This search varies the biaxial strain in the (010) plane for W2MoSi6 (C2/m). The target volume per atom is 13.121 Å³, within 0.020 Å³. Each run is a calculation with PBEsol in the unnamed code. The available settings are -1, -0.5, 0, +0.5 and +1 %. No other setting can be run.

The search starts at 0 %. The result is 13.329 Å³. The value so far is too high. Since stretching a crystal usually gives it more volume, the next setting is −1 %. It gives 13.134 Å³. This is close enough. The search stops.